The question is at which shear strain between [001] and [100] the band gap of LaYAl2O6 (Imm2) reaches 4.242 eV, within 0.005 eV. I answered it with TPSS calculations in VASP 6.6.1. I took structures that had already been relaxed with PBEsol. Any run would have to use one of 0, +1.8, +3.6 and +5.4 %.

At 0 %, the first result is 4.301 eV. My first run sat at the very end of the available settings. Its value came out too high. So the search can only move in one direction. I ran +3.6 % next. The result is 4.244 eV. That result meets the target within the tolerance. No further runs are needed.